Which of 10 crystals of space group R-3m has a minimum direct gap of 2.57 eV, within 0.08 eV? The minimum direct gap is calculated with RPBE in VASP, one candidate at a time. The structures used here had been relaxed with PBEsol in a previous step.

For all candidates, the mean atomic mass is known in advance:

| candidate | mean atomic mass (u) |
|---|---|
| YSc2In2N5 | 47.85 |
| ScAlN2 | 24.99 |
| YSc2Ga2N5 | 38.83 |
| Ba10Br4N5Cl | 89.92 |
| Ba10P5Br4Cl | 94.16 |
| MgSiN2 | 20.10 |
| YSc2Al2N5 | 30.28 |
| Pb2TeSe | 155.24 |
| CdPbSe2 | 119.39 |
| Ge2TeSe | 87.96 |

Earlier results for crystals of space group R-3m show that those with a higher mean atomic mass mostly have a smaller minimum direct gap. This trend guides the choice of candidates.

For the first candidate, Ba10P5Br4Cl, the minimum direct gap comes out as 1.27 eV.

Being below the target, this calls for a lower mean atomic mass. YSc2In2N5, at 47.85 u, gives 1.88 eV.

The value is too low, so we turn to ScAlN2, whose mean atomic mass is lower at 24.99 u. Its result is 2.61 eV.

This result lies within the tolerance, so this crystal is the one looked for.